# Search over pressure for a wanted mean nearest-neighbour distance of ScAlBi2O6 (P4/mmm)

Calculations with PET-OMAD-S in UPET were used to find the pressure at which ScAlBi2O6 (P4/mmm) has a mean nearest-neighbour distance of 2.0524 Å, within 0.0010 Å. The answer has to be looked for among 0, 1.5, 3 and 6 GPa, since runs are possible at these settings only.

A first run was made at 6 GPa and gave 2.0395 Å.
The run so far gave a value that is too low, and pressure usually brings the atoms closer together. This points towards 1.5 GPa, which was run next and gave 2.0545 Å.
Between 1.5 GPa and 6 GPa the target is passed, so the next run was placed at 3 GPa, which gave 2.0493 Å.
The search ended without a suitable setting. The results for 1.5 GPa and 3 GPa, which are neighbours among the available settings, enclose the target of 2.0524 Å, yet both lie outside the tolerance. 1.5 GPa comes closest, at 2.0545 Å, and linear interpolation between the two gives about 2.1 GPa for the target.